It is asked which of 10 crystals of space group I-4 has a formation energy of -0.4849 eV/atom, within 0.1000 eV/atom. The formation energy is calculated with r2SCAN in VASP for one candidate at a time. From earlier calculations, the mean nearest-neighbour distance is known for each of the candidates. The table below gives these values.

| candidate | mean nearest-neighbour distance (Å) |
|---|---|
| Zr2NbAlO8 | 1.89 |
| HfSi5N8 | 1.75 |
| BaMgZrHfO6 | 2.16 |
| CuAgHgSnTe4 | 2.66 |
| InAsS4 | 2.23 |
| ZrHfTiGeO8 | 1.87 |
| ZnCu2PbSe4 | 2.45 |
| MoSnS4 | 2.28 |
| Be2SiSnSb4 | 2.52 |
| TlFeAg2S4 | 2.38 |

The choice is guided by a trend seen in earlier results for crystals of space group I-4: among them, a larger mean nearest-neighbour distance mostly goes with a higher formation energy. The calculation is first performed for HfSi5N8, yielding a formation energy of -1.2140 eV/atom. The value is too low. The next candidate is therefore Zr2NbAlO8, whose mean nearest-neighbour distance is larger, at 1.89 Å, and for which -3.4434 eV/atom is obtained. The result obtained for Zr2NbAlO8 does not follow the expected trend and moves away from the target. Hence the mean nearest-neighbour distance is not all that counts, and additional candidates are calculated. To raise the result, a crystal with a larger mean nearest-neighbour distance is required, and Be2SiSnSb4, with 2.52 Å, is selected. It gives 0.0165 eV/atom. From a straight line through the two most recent results, a mean nearest-neighbour distance of about 2.43 Å is expected to meet the target. The next candidate is ZnCu2PbSe4, whose mean nearest-neighbour distance of 2.45 Å comes closest, and the result is -0.4168 eV/atom. The result lies within the tolerance of the target, so this is the crystal that was looked for, and the search is concluded after four runs.